### Finding the share of Si replaced by Ge that gives Si (P6_3/mmc) the wanted lattice parameter a

For Si (P6_3/mmc), I'm looking for the share of Si replaced by Ge that gives a lattice parameter a of 3.8449 Å ± 0.0070 Å, using PBEsol in VASP. Calculations were possible at 0, 12.5, 50, 87.5 and 100 %, and at no other settings.

Run 1 at 87.5 % comes out at 3.9690 Å. The value is above the target, but one run says nothing about the slope. A second run at 50 % gives 3.8994 Å. Drawing a straight line through the last two results puts the target near 21 %. I ran the nearest setting, 12.5 %, and got 3.8437 Å. Close enough to the target of 3.8449 Å. Done after three runs.